Picking out one of the crystals that contain sodium by its volume per atom

Let's find which of 10 crystals that contain sodium reaches a volume per atom of 15.005 Å³, within 0.900 Å³. The volume per atom of each candidate comes from PBEsol in SIESTA, one at a time. The mean atomic mass of every candidate is known in advance, so here it is.

| candidate | mean atomic mass (u) |
|---|---|
| NaHF2 (R-3m) | 15.5 |
| NaLiH2 (P4/mmm) | 8.0 |
| NaTlTe2 (I-4m2) | 120.6 |
| NaN3 (C2/m) | 16.3 |
| Cs4Ba3Na5 (Amm2) | 88.2 |
| NaSnHBr2 (P4/mmm) | 60.5 |
| KNa2Sb (Heusler) | 51.7 |
| Ba4NaSb3O (I4/mcm) | 106.0 |
| NaBrO3 (P2_13) | 30.2 |
| NaZn4As3 (P4/mmm) | 63.7 |

So for crystals that contain sodium, the earlier results suggest a rule: when the mean atomic mass is higher, the volume per atom is mostly larger too. We use that to pick candidates.

So we try NaLiH2 first, and the volume per atom is 11.122 Å³. Since that's too low, we look for a higher mean atomic mass. For NaN3 the mean atomic mass is 16.3 u, and the result is 14.530 Å³. Since the result is within the tolerance of the target value, this is the crystal we wanted.